Which pressure brings Al3GaSb4 (P-43m) to the wanted mean nearest-neighbour distance

Here is how I looked for the pressure that brings the mean nearest-neighbour distance of Al3GaSb4 (P-43m) to 2.672 Å, within 0.004 Å. All runs used PBE in VASP 6.6.1. For the setting itself, the options are limited to 0, 1.5, 3 and 6 GPa.

Starting at 0 GPa, the calculation gave 2.697 Å. With the current value too high, and given that pressure usually brings the atoms closer together, the sensible next step was 1.5 GPa. It produced 2.670 Å.

With that, the target of 2.672 Å is met within the tolerance, and the search is done. Exactly 2.672 Å should lie at about 1.39 GPa, interpolating between the runs.